For NiSi (Pnma), the thickness of a film with (010) faces is varied until the surface energy is 1.318 J/m² within 0.001 J/m². All runs use CHGNet 0.3.0 in the chgnet package. Calculations can be run at 5.1, 6.8, 8.5 and 10.2 Å only.

First run at 10.2 Å: 1.315 J/m². Run one, at the limit of the range, gave too low a value, which leaves the settings on one side. Of these, 6.8 Å is next and yields 1.329 J/m². Since the target falls between the results at 6.8 Å and 10.2 Å, the next run is at 8.5 Å: 1.318 J/m². That is close enough to the target, so the search stops here.